So, for ZnSiN2 (P-6m2): which pressure brings its Fermi velocity to 5.44 ×10⁵ m/s, to within 0.01 ×10⁵ m/s? We'll work it out with PBE+D4, using VASP 6.6.1. The runs are limited to 0, 3, 6 and 12 GPa, with nothing in between.

Our first run is at 0 GPa, and it comes out at 5.13 ×10⁵ m/s. Too low on the first try, and that was at the end of the range, so there is nothing further in that direction. We go to 3 GPa, which comes out at 5.24 ×10⁵ m/s.

From a straight line through the last two runs, the target should be around 8.5 GPa. We run at 6 GPa, the nearest available setting, and get 5.32 ×10⁵ m/s. A straight line through the last two runs hits the target at about 10.5 GPa. The nearest setting we can use is 12 GPa, which gives 5.43 ×10⁵ m/s. That's within the tolerance of the target, so we can stop here.